The aim is to find the pressure that brings the density of WMo2N3 (P6_3/mmc) to 11.698 g/cm³ with a tolerance of 0.010 g/cm³. Calculations are carried out at the PBE level in CP2K. The settings considered here are limited to 0, 2.5, 5 and 7.5 GPa.

The first calculation, at 0 GPa, gives 11.466 g/cm³.

The result to date is too low. It is established that pressure raises the density, so the search continues with 5 GPa, for which a value of 11.621 g/cm³ is obtained.

From a linear estimate through the last two points, the target should lie at roughly 7.5 GPa. At 7.5 GPa, the closest available setting, we obtain 11.697 g/cm³.

This value meets the target within the tolerance, and no further calculations are required.